### Biaxial strain in the (001) plane and the mean nearest-neighbour distance of Al2Ga2SiO8 (C2/m)

The target is a mean nearest-neighbour distance of 1.8170 Å for Al2Ga2SiO8 (C2/m), within 0.0006 Å. To find the biaxial strain in the (001) plane that gives it, runs with PET-MAD-S 1.6 in UPET 0.3.1 were made. Runs are restricted to -1.6, -0.8, 0, +0.8 and +1.6 %, and no intermediate settings can be computed.

The first run, at 0 %, gives 1.8102 Å.

So far the value is too low. Since stretching a crystal usually moves its atoms apart, the next setting lies on the side that corrects this, and +1.6 % gives 1.8169 Å.

With this, the search is complete after two runs.